## Screening crystals of space group P2_1/c for a target mean nearest-neighbour distance

The aim is to find which of 17 crystals of space group P2_1/c has a mean nearest-neighbour distance of 1.9179 Å, to within 0.0300 Å. The mean nearest-neighbour distance is calculated for one candidate at a time with MACE-MPA-0 in MACE 0.3.16. The candidates are listed below with their mean atomic mass, which is already known.

| candidate | mean atomic mass (u) |
|---|---|
| CaBiO3 | 59 |
| Sr2CaWO6 | 50 |
| Ni2SiGe | 55 |
| CuF2 | 34 |
| La2NiSnO6 | 55 |
| HfO2 | 70 |
| Li2ZnO2 | 22 |
| SnPS3 | 49 |
| La2LuYO6 | 64 |
| SnPSe3 | 77 |
| CoCuTe4 | 105 |
| IrBi2 | 203 |
| LuPO4 | 45 |
| SnPTe3 | 106 |
| RhBi2 | 174 |
| NbGaO4 | 38 |
| Ag2Te | 114 |

The choice is guided by earlier results for crystals of space group P2_1/c: in these, the mean nearest-neighbour distance is mostly larger where the mean atomic mass is higher.

La2NiSnO6 is tried first and gives 2.1537 Å.

Since this lies above the target, the next candidate is CuF2, with a lower mean atomic mass of 34 u. It gives 1.9346 Å.

This is the crystal being sought, so the search ends here.